The biaxial strain in the (0001) plane required for a prescribed volume per atom in AlB2 (P6/mmm)

At which biaxial strain in the (0001) plane does AlB2 (P6/mmm) attain a volume per atom of 7.798 Å³ within 0.030 Å³? I address this question with PBEsol in VASP. The settings available to me were -4.5, -3, -1.5 and 0 %, and I have no results in between.

The initial run at 0 % gives a value of 8.467 Å³. At this point my result was too high. It is known that stretching a crystal usually gives it more volume, so the next setting I chose was -1.5 %, and it yielded 8.214 Å³. A linear estimate from the last two points gives about -4.0 %. I therefore run at -4.5 %, the nearest available setting, and get 7.794 Å³. This is close enough to 7.798 Å³ to meet the tolerance, and I stopped there.